### Strain along [001] under uniaxial stress required for a target mean nearest-neighbour distance in Fe3Co3Ni5Pt (Pm)

We want to find the strain along [001] under uniaxial stress that brings the mean nearest-neighbour distance of Fe3Co3Ni5Pt (Pm) to 2.4797 Å, within 0.0020 Å. The mean nearest-neighbour distance is calculated with PET-OMat-S, using UPET. Calculations can be run only at the following settings: -2.4, -1.2, 0, +1.2 and +2.4 %.

We start at 0 %, which gives 2.4676 Å. The value so far is too low. Since stretching a crystal usually moves its atoms apart, the next run moves to +2.4 %, which gives 2.4811 Å. This meets the tolerance, and no further runs are needed.